Among 10 films that contain nickel, one with a density of states near the Fermi level of 0.90 states/eV per atom, within 0.03 states/eV per atom, is wanted. Calculations with PBEsol in GPAW treat one candidate at a time. The table below lists the mean nearest-neighbour distance of each candidate, as known from earlier calculations.

| candidate | crystal structure | film | mean nearest-neighbour distance (Å) |
|---|---|---|---|
| NiPdGe2(100) | Pmn2_1 | 3.5 Å | 2.441 |
| CoNiSi4(110) | I4_1/amd | 5.7 Å | 2.293 |
| Ni2Cu3(100) | C2/m | 7.2 Å | 2.421 |
| HfNi(001) | – | 8 Å, Hf at the surface | 2.550 |
| FeNi(001) | Pmma | 12.9 Å | 2.444 |
| In3Ni2(10-10) | P-3m1 | 3.8 Å | 2.479 |
| CaNi2Ge2(100) | I4/mmm | 6.1 Å | 2.424 |
| Al3CoNi2(10-10) | P-3m1 | 14.0 Å | 2.417 |
| NiRu3(110) | Pmmm | 6.5 Å | 2.542 |
| CoNiSi2(001) | P2_1 | 4.4 Å | 2.270 |

For films that contain nickel, previous results link the two properties. A larger mean nearest-neighbour distance usually comes with a higher density of states near the Fermi level. This guides the choice. The first candidate is CoNiSi2(001). Its density of states near the Fermi level comes out as 0.54 states/eV per atom. The value lies below the target. A larger mean nearest-neighbour distance is called for, and Al3CoNi2(10-10), at 2.417 Å, gives 0.62 states/eV per atom. The result falls short of the target. We therefore turn to NiRu3(110), whose mean nearest-neighbour distance of 2.542 Å is larger. Its value is 1.21 states/eV per atom. Through the two latest results we draw a straight line, which meets the target near a mean nearest-neighbour distance of 2.476 Å. We take In3Ni2(10-10), with 2.479 Å, and obtain 0.89 states/eV per atom. This lies within the tolerance. This crystal is the one that was sought.